### Which of the films that contain tellurium has the ionisation energy we want

Which of 13 films that contain tellurium has an ionisation energy of 5.7 eV, within 0.1 eV? To find out, we run LDA calculations in CP2K 2026.2, one candidate per run. Just so it's clear where the structures come from, they had been relaxed with PBE beforehand, not with the method used for these values. The table below lists the band gap of each candidate, known from earlier calculations.

<table>
<tr><th>candidate</th><th>crystal structure</th><th>film</th><th>band gap (eV)</th></tr>
<tr><td>ZnHg4Te5(100)</td><td>I-4m2</td><td>7.0 Å</td><td>0.886</td></tr>
<tr><td>Sc2GeTe3Se(100)</td><td>Imm2</td><td>14.5 Å</td><td>0.514</td></tr>
<tr><td>P2Te3(010)</td><td>Pnma</td><td>3.8 Å</td><td>1.121</td></tr>
<tr><td>Na2Bi2TeS3(010)</td><td>Cm</td><td>6.3 Å</td><td>0.360</td></tr>
<tr><td>Ge2Sb2Te5(010)</td><td>Cm</td><td>12.2 Å</td><td>0.500</td></tr>
<tr><td>CdSnTe3(11-20)</td><td>R3m</td><td>6.5 Å</td><td>0.241</td></tr>
<tr><td>BiSb3Te4Se2(010)</td><td>Cm</td><td>8.4 Å</td><td>0.894</td></tr>
<tr><td>ZrGeTe4(110)</td><td>Cmc2_1</td><td>7.7 Å</td><td>0.391</td></tr>
<tr><td>MgTe(10-10)</td><td>wurtzite</td><td>4.0 Å</td><td>2.732</td></tr>
<tr><td>Bi4AsTe4I(010)</td><td>C2/m</td><td>8.7 Å</td><td>0.303</td></tr>
<tr><td>Zn3Cd2TeSe4(100)</td><td>Imm2</td><td>4.2 Å</td><td>1.966</td></tr>
<tr><td>Cd3TeSe2(11-20)</td><td>P3m1</td><td>6.7 Å</td><td>1.356</td></tr>
<tr><td>Cd3TeSeS(010)</td><td>Cm</td><td>4.4 Å</td><td>2.004</td></tr>
</table>

Earlier results for films that contain tellurium show that those with a larger band gap mostly have a higher ionisation energy, so we use that to choose.

The search opens with Bi4AsTe4I(010), with an ionisation energy of 5.1 eV.

The result lies below the target. The next candidate therefore has a larger band gap, namely Cd3TeSe2(11-20) at 1.356 eV, and gives 5.7 eV.

So the search is over, since this crystal is the one being looked for.